Finding the biaxial strain in the (001) plane that gives Ta4NbN5 (Amm2) a set mean nearest-neighbour distance

For Ta4NbN5 (Amm2), we search for the biaxial strain in the (001) plane that brings the mean nearest-neighbour distance to 2.197 Å. A result within 0.002 Å counts as a match. The method is PBEsol, and the program is SIESTA 5.4.2. Only the following settings are possible for the runs: -3, -2, -1 and 0 %.

The first result, at 0 %, is 2.211 Å. The result was too high, so the setting had to change. From physics, stretching a crystal usually moves its atoms apart. This points to -2 %, which gave 2.185 Å. The last two runs give a linear estimate of about -1.1 %. The nearest available setting is -1 %. It gives 2.198 Å. So the target of 2.197 Å is met within the tolerance. It took three runs.

All the runs described above are listed here in order.

```
strain (%)  mean nearest-neighbour distance (Å)
0                                         2.211
-2                                        2.185
-1                                        2.198
```